The biaxial strain in the (010) plane at which GaFe4Os2Sn (Amm2) attains a strain normal to the plane of −0.87 %, within 0.20 %, is sought through calculations with MACE-MPA-0 in MACE. The runs are restricted to -2.4, -1.2, +1.2 and +2.4 %.

Run one, at −1.2 %, gives 0.96 %. It is known that a crystal that is stretched in a plane usually gets thinner across it. As the value obtained so far is too high, +1.2 % is chosen next and yields −0.83 %. The result matches the target of −0.87 % within the tolerance, so the search ends after two runs.